The task is to find, among 9 crystals that contain lead, a crystal with a transverse speed of sound of 1.96 km/s. The tolerance is 0.06 km/s. The calculations use PBEsol in VASP, one candidate at a time.

The mean atomic mass of all candidates is already available. It is listed below.

| candidate | structure | mean atomic mass (u) |
|---|---|---|
| Nb4Co4SnPb3 | P-43m | 112.31 |
| SrGe2PbO6 | Fm-3m | 53.61 |
| CaHf2PbO6 | P4/mmm | 70.03 |
| CsPbCl3 | cubic perovskite | 89.29 |
| CdSnPbCl6 | P312 | 72.34 |
| CdPbS2 | P4/mmm | 95.93 |
| HfPbO3 | cubic perovskite | 86.74 |
| CaPb3 | Cu3Au type | 165.42 |
| Ca3La3CdPb | R-3m | 107.07 |

Earlier results for crystals that contain lead help here. In them, mean atomic mass and transverse speed of sound mostly move in opposite directions. The choice of candidate follows from this. The search begins with SrGe2PbO6, which gives 3.85 km/s. The result is too high. The search moves to a higher mean atomic mass. The next candidate is Nb4Co4SnPb3, at 112.31 u. It yields 2.59 km/s. Since the result is too high, the next candidate has a higher mean atomic mass. It is CaPb3, whose mean atomic mass is 165.42 u. The calculation gives 1.41 km/s. The search ends here without a match. The results so far, together with the rule that guided the search, place the wanted mean atomic mass between 112.31 u and 165.42 u. None of the untried candidates has a mean atomic mass in that range. The closest result was that of CaPb3, at 1.41 km/s.